The task is to find, among 15 crystals of space group R3m, a crystal with a maximum zone-centre phonon frequency without LO shift of 224 cm⁻¹, give or take 20 cm⁻¹. Calculations with MACE-MPA-0+D3(BJ), carried out in MACE 0.3.16, are made for one candidate after another.

Before the search begins, it helps to recall the bulk modulus of each candidate, which earlier calculations have already provided. These values are given in the following table.

```
candidate,bulk modulus (GPa)
CuSiPS,95.1
LiBrO3,23.0
Sb2Te2S,47.2
Al2GaIn4P7,81.6
In2SeS,26.8
Zn2PbI6,17.9
Hf2BrN2Cl,53.3
Y2AlInN4,184.3
ScInCdO4,134.1
ScSb3Te4Se2,32.7
Ga2In2Bi3As,48.6
MgGeN2,130.6
CaZnO2,96.6
Mg2ZnCdO4,160.7
BiSbSe3,35.8
```

The choice of candidates is guided by what earlier results show for crystals of space group R3m, namely that those with a higher bulk modulus mostly have a higher maximum zone-centre phonon frequency without LO shift. We start with Y2AlInN4, for which the calculation gives 589 cm⁻¹. Being above the target, the result points toward a lower bulk modulus, so we calculate CuSiPS (95.1 GPa) and find 469 cm⁻¹. Because the last value is too high, the next candidate should have a lower bulk modulus. ScSb3Te4Se2, at 32.7 GPa, is chosen and yields 228 cm⁻¹. This crystal is therefore the one the search was looking for.